We want the pressure at which Li2S (antifluorite) has a Debye temperature of 655.5 K, with a tolerance of 2.0 K. Each run is a PBEsol calculation in Quantum ESPRESSO 7.5. For this question, the set of allowed settings is fixed: 0, 5, 10, 15 and 20 GPa.

The first run, at 0 GPa, gives 593.0 K. The result of the first run, made at the edge of the range of settings, was below the target. This leaves settings on one side only. Of these, 10 GPa is run next, with the result 648.0 K. The target is not yet reached, but the direction is correct. The next setting is 15 GPa, which gives 660.1 K. Here the search stops without success. The closest result is 660.1 K, from 15 GPa. It is one of two neighbouring settings, 10 GPa and 15 GPa, whose results lie on either side of the target of 655.5 K. Neither is within the tolerance. A straight line between these two results meets the target at about 13.1 GPa.